## Which biaxial strain in the (100) plane gives Si2Ge3 (R3m) the wanted volume per atom

Using Tersoff in LAMMPS, I searched for the biaxial strain in the (100) plane at which Si2Ge3 (R3m) has a volume per atom of 22.543 Å³, to within 0.070 Å³. The available runs cover -1.5, 0, +1.5 and +3 % and nothing in between.

Starting at 0 %, I obtain 21.533 Å³.

With the value too low, I used what is known from physics: stretching a crystal usually gives it more volume. That pointed me to +1.5 %, and the run gave 22.038 Å³.

From a straight line through the last two runs I expect the target near +3.0 %, so I go to +3 %, the closest available. The result is 22.545 Å³.

This lies close enough to the target of 22.543 Å³, and I stopped after three runs.

Each run discussed in this entry appears in the following table, in the order it was made.

| strain (%) | volume per atom (Å³) |
|---|---|
| 0 | 21.533 |
| 1.5 | 22.038 |
| 3 | 22.545 |